# On the estimated Vickers hardness of crystals of two elements and the search for a target value

We search 11 crystals of two elements for an estimated Vickers hardness of 18.64 GPa, allowing a tolerance of 0.80 GPa. Each candidate is treated individually with VASP at the rev-vdW-DF2 level. For each candidate, the bulk modulus has been determined in earlier calculations. These values are collected below.

```
candidate,structure,bulk modulus (GPa)
AlSb,wurtzite,51.07
SiC,P6_3mc,215.11
AlN,wurtzite,198.10
InN,zinc blende,126.28
SiC,zinc blende,214.68
SiC,wurtzite,215.54
BN,zinc blende,378.37
InN,wurtzite,126.57
BP,wurtzite,164.58
BAs,zinc blende,134.06
BP,zinc blende,164.19
```

Earlier results for crystals of two elements show that those with a higher bulk modulus mostly also have a higher estimated Vickers hardness. This tendency guides the choice of candidates.

The first candidate is AlSb, with a calculated estimated Vickers hardness of 4.18 GPa.

The value lies below the target. The next candidate, BAs, has a higher bulk modulus of 134.06 GPa and gives 18.75 GPa.

This crystal is therefore the one sought, and the search ends after two runs.